At which pressure does Ni3Cu3Sn2 (Pm) reach a lattice parameter b of 4.270 Å, within 0.003 Å? This is determined by calculations with PBE in VASP 6.6.1. Calculations are available only at 0, 3, 6 and 9 GPa.

At 0 GPa, the first calculation yields 4.318 Å.

The current value is too high. Since pressure usually shortens the lattice parameters, the next setting is 3 GPa, which gives 4.293 Å.

A linear estimate based on the last two runs gives 5.8 GPa. The closest available setting is 6 GPa. It yields 4.270 Å.

That lies within the tolerance, so no further runs are made.

For reference, the complete list of runs follows, ordered by time of execution.

| pressure (GPa) | b (Å) |
|---|---|
| 0 | 4.318 |
| 3 | 4.293 |
| 6 | 4.270 |